Among 11 crystals of two elements, we look for a density of 14.0 g/cm³, within 0.4 g/cm³. One candidate at a time, PBE calculations in VASP give the density. For each candidate we already know the mean atomic mass, as listed below.

| candidate | structure | mean atomic mass (u) |
|---|---|---|
| NaCl | Amm2 | 29 |
| Ga3Se | R-3m | 72 |
| GaP | R3m | 50 |
| CdW3 | Cu3Au type | 166 |
| NbAs | CsCl type | 84 |
| NaOs | zinc blende | 107 |
| TaH | zinc blende | 91 |
| GaW | CsCl type | 127 |
| AlPt | P2_13 | 111 |
| ZnSe | P4_12_12 | 72 |
| AlCo | rock salt | 43 |

Earlier results for crystals of two elements show that those with a higher mean atomic mass mostly have a higher density. We use this to guide the choice.

The first candidate is GaP, and its density comes out as 4.0 g/cm³. The result is too low. Next comes GaW, whose mean atomic mass is higher at 127 u, and it yields 13.7 g/cm³. GaW gives 13.7 g/cm³ and so meets the target of 14.0 g/cm³.